At which biaxial strain in the (001) plane does the density of Ti2TaVSi4 (Pmmm) reach 6.41 g/cm³, within 0.01 g/cm³? We answer this with PBE calculations in Quantum ESPRESSO. Keep in mind that runs can be done at -3.6, -2.4, -1.2 and 0 % and nowhere in between.

Start with 0 %: the result is 6.26 g/cm³.

The value is too low. Since stretching a crystal usually lowers its density, the next setting to try is −1.2 %, which gives 6.34 g/cm³.

A linear estimate from the last two runs points to about −2.3 %, so we run at −2.4 %, the closest setting, and get 6.41 g/cm³.

This meets the target within the tolerance, and the search ends.